**Tuning the share of Al replaced by Sc to reach a chosen volume per atom in AlN (zinc blende)**

Which share of Al replaced by Sc brings the volume per atom of AlN (zinc blende) to 11.61 Å³? We accept anything within 0.20 Å³. To find out, we run r2SCAN0 in VASP. There are runs at 0, 25, 50, 75 and 100 %. Those are the only settings we can use.

The first run is at 25 %. It gives 11.24 Å³. Too low. With only one point, the direction is unclear. A second run at 75 % gives 13.33 Å³. Between 25 % and 75 % the value crosses the target. We try 50 % in that range and get 12.26 Å³. We have bracketed 11.61 Å³ between 25 % and 50 %. There is no setting between these two. Neither result is close enough. The best we have is 25 %, at 11.24 Å³. Interpolating linearly, the target would sit at about 34 %.